The aim is to find the strain along [110] under uniaxial stress at which the uniaxial stress of GeO2 (rutile) reaches 4.2 GPa, within 0.9 GPa. This is determined by calculations with r2SCAN+D3(BJ) in the unnamed plane-wave code. Of all conceivable settings, runs are possible only at -2, -1, +1 and +2 %.

The search was started at −2 %, where a value of −10.2 GPa was obtained.

It is known that more stretching needs more tensile stress. Because the current value is too low, +1 % was chosen next, and it yielded 4.5 GPa.

This is within the tolerance of the target, and the search was ended after two runs.

If exactly 4.2 GPa is required, interpolation between the runs gives a setting of about +0.94 %.